To locate the pressure that brings the volume per atom of SnTe (rock salt) to 31.0 Å³ (tolerance 0.3 Å³), we carried out a series of r2SCAN calculations with the unnamed plane-wave code. Calculations are available only at the following settings: -2, -1, 0, 0.9, 2.1, 9, 15, 22.5 and 30 GPa.

The first setting, 0 GPa, gives a value of 32.3 Å³.

Because pressure lowers the volume per atom, a value that is too high indicates on which side the target lies. The next run was therefore made at 15 GPa and yielded 26.1 Å³.

A straight line through the last two runs reaches the target at about 3.15 GPa. The nearest available setting, 2.1 GPa, gives 30.9 Å³.

The target is thus met at 2.1 GPa, where the calculation gives 30.9 Å³.